## Matching a wanted maximum zone-centre phonon frequency without LO shift within crystals that contain indium

Which of 15 crystals that contain indium has a maximum zone-centre phonon frequency without LO shift of 188.4 cm⁻¹, within 20.0 cm⁻¹? To find out, I calculated the maximum zone-centre phonon frequency without LO shift with PET-MAD-S 1.6 in UPET for one candidate after another. Earlier calculations give the bulk modulus for all candidates. I list them below.

\begin{tabular}{lrr}
\hline
candidate & structure & bulk modulus (GPa) \\
\hline
Al2In3As2P3 & R3m & 66 \\
AlGa4InP6 & P3m1 & 77 \\
Ga2InAsP2 & Imm2 & 69 \\
GaInBiSb & R3m & 39 \\
ScAl2In3N6 & P31m & 163 \\
InPtSn & half-Heusler & 85 \\
In5Sb2As2P & R3m & 51 \\
Sc2Ga2InN5 & R-3m & 218 \\
Al3GaIn2Sb6 & Cm & 48 \\
In4Sb2AsP & P3m1 & 50 \\
AlIn3Sb3As & R3m & 48 \\
GaInSb2 & P-4m2 & 44 \\
ScInN2 & P4/mmm & 196 \\
LaAlInN3 & P3m1 & 162 \\
AlGaIn4N6 & P3m1 & 154 \\
\hline
\end{tabular}

Earlier results show that, among crystals that contain indium, a higher bulk modulus mostly goes with a higher maximum zone-centre phonon frequency without LO shift. This guided which candidate I tried next.

For the first candidate, LaAlInN3, I obtained 601.8 cm⁻¹. That is too high, so I moved to a crystal with a lower bulk modulus: GaInBiSb, at 39 GPa. It gave 186.5 cm⁻¹. This crystal is the one I was looking for, so the search ends here.